# Search over share of Ni replaced by Co for a target lattice parameter b of MnFe2Ni5Pd4 (Pmm2)

Goal: a lattice parameter b of 3.671 Å (tolerance 0.001 Å) for MnFe2Ni5Pd4 (Pmm2), by adjusting the share of Ni replaced by Co. Method: PBEsol in the unnamed code. My runs are restricted to a fixed set of settings, namely 0, 5, 10 and 20 %.

Starting point: 20 %, result 3.659 Å. Because the first result was too low at the extreme setting, only one side of the range is left to search. I took 10 % next and obtained 3.660 Å.

The value moved the right way, but not enough. The next run, at 5 %, gave 3.665 Å. The direction was right, the step too small. At 0 % I obtained 3.671 Å. The result lies within the tolerance of the target, so no further runs are needed.